For Ga2TeS (P-6m2), the question is which biaxial strain in the (0001) plane gives a maximum zone-centre phonon frequency without LO shift of 339.6 cm⁻¹ within 0.9 cm⁻¹. It is answered with PBE+D3(BJ) calculations, run in CP2K 2026.2. Only the settings -1.5, -0.75, 0 and +0.75 % are available for runs.

Starting at -0.75 %, the calculation gives 334.0 cm⁻¹.
This is too low. With only one run, the direction is not yet known, so a second run is made at +0.75 %. It gives 322.2 cm⁻¹.
A linear estimate from the last two results places the target near -1.46 %, so the next run is at -1.5 %, the closest setting. It gives 340.0 cm⁻¹.
This meets the target of 339.6 cm⁻¹ within the tolerance, and no further runs are needed.